This page records a search for the biaxial strain in the (001) plane that gives AlGaIn3As3P2 (Cm) a mean nearest-neighbour distance of 2.4996 Å, within 0.0010 Å. All runs were made with r2SCAN in VASP 6.6.1. No settings other than 0, +1, +2 and +3 % are accessible for the runs.

The first run is made at 0 %, and 2.4743 Å is obtained. Because stretching a crystal usually moves its atoms apart, a value that is too low indicates on which side the next setting should lie. The setting +2 % was taken and yielded 2.4919 Å.

Linear estimation from the last two runs points to about +2.9 %, so +3 % is used as the nearest setting. This yields 2.5003 Å. This result is accepted, as it falls within the tolerance of the target. The search required three runs.